# A target formation energy among crystals that contain potassium

Which of 10 crystals that contain potassium has a formation energy of -1.1381 eV/atom, within 0.0900 eV/atom? We calculate the formation energy for one candidate at a time with PBE in ABINIT.

We already have the mean atomic mass for all candidates. The table lists it.

| candidate | structure | mean atomic mass (u) |
|---|---|---|
| K4SnO4 | P-1 | 37.7 |
| Rb2KBi | F-43m | 104.8 |
| K4LiGaF8 | C2/m | 27.5 |
| CsKSn2I6 | P4/mmm | 117.1 |
| KNaO | half-Heusler | 26.0 |
| K3NaCr2O8 | P-3m1 | 26.6 |
| KBiO3 | R-3 | 59.2 |
| RbK2Bi | Heusler | 93.2 |
| KNbO3 | P4mm | 36.0 |
| K2ReBr6 | Fm-3m | 82.6 |

In crystals that contain potassium, a higher mean atomic mass tends to come with a higher formation energy. Earlier results show this, and it steers the next pick.

The first calculation, for K4SnO4, gives a formation energy of -1.4916 eV/atom. The result falls short of the target, so a higher mean atomic mass is needed. KBiO3 has 59.2 u and gives -1.1156 eV/atom. This is the crystal we looked for.